Using PBEsol in SIESTA, we look for the pressure at which TiSiO4 (P2/c) has a density of 4.19 g/cm³, give or take 0.02 g/cm³. In this workflow the setting can take the values 0, 4, 8 and 16 GPa and nothing in between.

We start at 8 GPa and obtain 4.05 g/cm³. The current value is too low. Since pressure raises the density, the next setting has to lie on the side that corrects this, which is 16 GPa. It gives 4.19 g/cm³. This meets the target within the tolerance, and the search is complete after two runs.